The formation energy of HfO2 (P2_1/c) depends on the share of Hf replaced by Zr. Target: −3.488 eV/atom, tolerance 0.005 eV/atom. Each run is a BEEF-vdW calculation in VASP 6.6.1. Runs are possible at 0, 25, 50, 75 and 100 % only.

We begin at 50 % and get −3.540 eV/atom.

The result falls short. A second setting is needed to see the slope. At 100 % we get −3.489 eV/atom.

This is within the tolerance. The search ends after two runs.